### Strain along [1-100] under uniaxial stress needed to reach a target volume per atom in Sc2TaBiN4 (P-6m2)

The task is to find the strain along [1-100] under uniaxial stress at which Sc2TaBiN4 (P-6m2) has a volume per atom of 12.282 Å³, to within 0.020 Å³. The calculations use PBE in VASP 6.6.1. Keep in mind that runs exist only for -3, -1.5, 0, +1.5 and +3 %, so the answer must be one of these settings.

We begin at 0 %, where the calculation gives 12.364 Å³. Because stretching a crystal usually gives it more volume, a result that is too high tells us which side to search on. The next run uses −1.5 % and gives 12.273 Å³.

The value is within the tolerance, which completes the search after two runs. Exactly 12.282 Å³ would lie at about −1.35 %, according to an interpolation between the runs.